Search among 12 crystals that contain palladium for a density of 12.8 g/cm³, tolerance 0.3 g/cm³. Method: r2SCAN in VASP 6.6.1, one candidate per run.

For every candidate, the mean atomic mass is known in advance. It is given below.

\begin{tabular}{lr}
\hline
candidate & mean atomic mass (u) \\
\hline
Au2PdSn (Heusler) & 154.77 \\
CsRbPdBr5Cl (Imm2) & 84.42 \\
FeNi2Pd (P4/mmm) & 69.91 \\
MnPd2Sn (Heusler) & 96.62 \\
CsNaPdI2Br4 (I-4m2) & 92.86 \\
SrPdPt (Imma) & 129.71 \\
MnNi6Pd (P4/mmm) & 64.19 \\
CoNi12PdPt2 (Fmm2) & 78.74 \\
ZrTi3Pd4Sn4 (P-43m) & 94.61 \\
Ni2Pd4Ge3 (Amm2) & 84.55 \\
CdPd (WC type) & 109.41 \\
PdSi (rock salt) & 67.25 \\
\hline
\end{tabular}

Guide for the choice: among crystals that contain palladium, a higher mean atomic mass has mostly come with a higher density in earlier results. We start with CsNaPdI2Br4. Result: 4.4 g/cm³. Too low. We choose Au2PdSn, with a higher mean atomic mass of 154.77 u. It gives 14.3 g/cm³. Too high. Next is a crystal with a lower mean atomic mass: SrPdPt, at 129.71 u. It gives 10.7 g/cm³. Search closed. Based on the results so far and the search rule, the target crystal should have a mean atomic mass between 129.71 u and 154.77 u. No untried candidate falls in that range. The closest result was that of Au2PdSn, at 14.3 g/cm³.